We want the strain along [0001] under uniaxial stress at which BaTiB2O6 (R-3) has a birefringence of -0.2509. A tolerance of 0.0009 is allowed. The runs use PBEsol in VASP. Only 0, +1, +2 and +3 % can be used as settings.

We start at 0 %. The result is -0.2626. As the first run was made at an end of the range and fell short, there is just one direction left to explore. Trying +2 % gives -0.2507. That is close enough to -0.2509. We stop here. For exactly -0.2509, interpolation gives a setting of about +1.97 %.